At which share of N replaced by O does the maximum gap near the Fermi level of Si3N4 (I-43d) reach 5.24 eV, within 0.06 eV? Calculations with mBJ in VASP answer this. All structures come from an earlier relaxation with r2SCAN. Only the values 0, 3.12, 6.25 and 12.5 % can be sampled in the calculations.

At 12.5 %, the first run gives 4.21 eV.

Run one used the outermost setting, and the value came out too low. The remaining settings are all on one side. The search moved to 6.25 %. This run gave 4.79 eV.

A straight line through the last two runs reaches the target at about 1.4 %. The nearest available setting is 0 %, which gives 5.47 eV.

From a straight line through the last two points, the target lies at about 2.1 %. The run at 3.12 % gives 5.20 eV.

This is within the tolerance of the target. The search ends here.